At what biaxial strain in the (010) plane does Y2HfTiO7 (Cm) get an effective hole mass of 1.49 mₑ, within 0.01 mₑ? Calculations with PBE in Quantum ESPRESSO answer that. Runs were only possible at -3, -2, -1 and 0 %, so the answer is limited to those points.

At 0 %, the first calculation comes out at 1.59 mₑ. With the first run at the end of the range already too high, the search could only move one way. Running -1 % gave 1.53 mₑ. From a linear estimate through the last two runs, the target should be near -1.7 %. The closest available setting, -2 %, gives 1.47 mₑ. The search ends without a match. Results for -2 % and -1 % bracket 1.49 mₑ, yet both miss the tolerance. Of the two, -2 % is closer (1.47 mₑ). A linear estimate puts the target at about -1.7 %.